We looked for a crystal among 10 crystals that contain aluminium whose formation energy is −0.12 eV/atom, within 0.02 eV/atom, calculating one candidate at a time using PBE in the unnamed code.

Below, each candidate is listed with its volume per atom as found in earlier calculations.

| candidate | volume per atom (Å³) |
|---|---|
| Al2AsP (R3m) | 22.145 |
| Al4As2S3 (P-6m2) | 20.132 |
| AlCuTe2 (R-3m) | 22.740 |
| Lu3ScAl2Ga2O12 (R3) | 10.954 |
| Al5NiCu4 (C2/m) | 13.850 |
| Al2Cu (I4/mcm) | 14.907 |
| TiAl2GaSb4 (P-4m2) | 30.615 |
| LaAl3Au (I4mm) | 21.087 |
| Zr3Al2W3C4 (P-3m1) | 13.850 |
| AlGaIn2Sb4 (Cm) | 33.140 |

Earlier data on crystals that contain aluminium point the way here. Those with a larger volume per atom mostly show a higher formation energy.

1. First in line is Al2Cu. Its formation energy is −0.17 eV/atom.
2. Since the value is too low, the next candidate should have a larger volume per atom. That is Al4As2S3, at 20.132 Å³, and it yields −0.45 eV/atom.
3. Contrary to the rule of thumb, Al4As2S3 took the value further from the target. The volume per atom is evidently not the only factor, so the search carries on. Since the value is too low, the next candidate should have a larger volume per atom. That is AlCuTe2, at 22.740 Å³, and it yields −0.14 eV/atom.

This crystal meets the target of −0.12 eV/atom and is the one we wanted. The search took three runs.